Searching crystals of space group P1 for a given longitudinal speed of sound

I wanted one of 16 crystals of space group P1 with a longitudinal speed of sound of 8.784 km/s, within 0.200 km/s. The candidates were calculated one by one with PET-OMAD-S in UPET.

From earlier calculations we already know the mean nearest-neighbour distance of every candidate:

```
candidate	mean nearest-neighbour distance (Å)
Mg2ZnCd2HgTe6	2.7326
BeAg2SiS4	2.1883
Ge2SnPbBi4Te10	2.9512
ZnHgSnSe3S	2.4293
Al3GaIn8P12	2.4390
Si22GeSn	2.3569
K3NaH4S4	1.9158
Si8GeSn	2.3787
Cd4Si2GeSnN8	1.9113
Pd4Te3Se4S	2.5278
Al3Ga2InAs3P3	2.4058
AlGaIn4P6	2.4383
AlGa2In3AsP5	2.4165
AlGaInSb3	2.6750
Zn4PC4N7	1.4422
MgZn3Si4N8	1.8181
```

Looking at earlier results for crystals of space group P1, those with a larger mean nearest-neighbour distance tend to have a lower longitudinal speed of sound. I used that to pick candidates.

Al3GaIn8P12 comes first, at 5.198 km/s. That's too low, so next is a crystal with a smaller mean nearest-neighbour distance: MgZn3Si4N8, at 1.8181 Å. It gives 8.766 km/s. It's within the tolerance, so this is the one. Total: two runs.